Which of 11 crystals that contain germanium has a minimum direct gap of 2.43 eV, within 0.07 eV? We calculate the minimum direct gap for one candidate at a time, with PBE0 in VASP. We take the structures as relaxed with rev-vdW-DF2. Each candidate comes with a known mean atomic mass, listed below.

\begin{tabular}{lr}
\hline
candidate & mean atomic mass (u) \\
\hline
Sc4GeTe7 (P-3m1) & 95.47 \\
Ge2Bi2Te5 (R3m) & 133.47 \\
Sc2Ge2S5 (P-3m1) & 43.94 \\
Ge2Sb2Te5 (P-3m1) & 114.09 \\
Sc2Ge2O5 (P-3m1) & 35.02 \\
ZnGeO2 (P4mm) & 42.50 \\
GeSn3S4 (Cm) & 69.62 \\
GeSn3O4 (Cm) & 61.59 \\
Ge2SeS (Amm2) & 64.07 \\
ScGaGe2S5 (P3m1) & 46.69 \\
Sc2Ge2Se5 (P-3m1) & 70.00 \\
\hline
\end{tabular}

We draw on earlier results for crystals that contain germanium. In these, a higher mean atomic mass mostly means a smaller minimum direct gap. That steers the choice.

First we calculate ScGaGe2S5. We get 1.93 eV.

The result lies below the target. The next candidate needs a lower mean atomic mass. We take Sc2Ge2O5 (35.02 u) and get 2.43 eV.

That matches the target of 2.43 eV, and we stop here after two runs.